The target is a uniaxial stress of -3.7 GPa ± 0.7 GPa for SiGe2SnO8 (Cmmm). The strain along [010] under uniaxial stress is varied and each setting is evaluated with r2SCAN in VASP. Calculations are available only at the following settings: -1.6, -0.8, +0.8 and +1.6 %.

An initial run at -1.6 % gives -7.9 GPa.
It is known that more stretching needs more tensile stress. As the value so far is too low, the search moves to -0.8 %, which gives -3.8 GPa.
This agrees with the target within the tolerance. The search ends after two runs.